For GaS (single layer), which strain along the line at right angles to a shortest lattice vector under uniaxial stress brings the minimum direct gap to 3.230 eV, within 0.008 eV? We calculate it with HSE06@PBE, using GPAW. Structure relaxation was done first, with PBE, and the values here build on those structures. The settings we can actually compute are -0.5, 0, +0.5 and +1 %, and no others.

Starting from 0 %, we obtain 3.332 eV. Too high, and with a single point the direction is unclear. A second run at +0.5 % gives 3.281 eV. A straight line through the last two runs reaches the target at about +1.00 %. The nearest available setting is +1 %, and it gives 3.229 eV. The result matches 3.230 eV within the tolerance, which ends the search after three runs.